### Picking one of the crystals of space group Cm by its band gap

Which of 12 crystals of space group Cm has a band gap of 0.61 eV, within 0.07 eV? To find out, I calculated the band gap for one candidate at a time. I used LDA in GPAW 26.7.0. These calculations start from structures that had already been relaxed with rev-vdW-DF2. The mean atomic mass does not need to be calculated. The table lists it for every candidate.

| candidate | mean atomic mass (u) |
|---|---|
| GaSbTeSe2 | 95 |
| ZnSnO2 | 54 |
| Ge6Sn2Se7S | 79 |
| GaAsTeSe2 | 86 |
| AlB4N5 | 14 |
| Si3C5 | 18 |
| NbMo3Te6Se2 | 109 |
| BiSbTeSeS | 114 |
| GaBiTeSe2 | 113 |
| GaB2PN2 | 25 |
| GeSb2Te3Se | 111 |
| AlB2N3 | 15 |

The choice of candidate follows earlier results. For crystals of space group Cm, the band gap mostly falls as the mean atomic mass rises.

First, NbMo3Te6Se2 is calculated. The result is 0.00 eV. The value lies below the target. A crystal with a lower mean atomic mass is therefore next. This is Ge6Sn2Se7S, at 79 u. The result is 0.57 eV. This crystal meets the target. No further candidates need to be checked.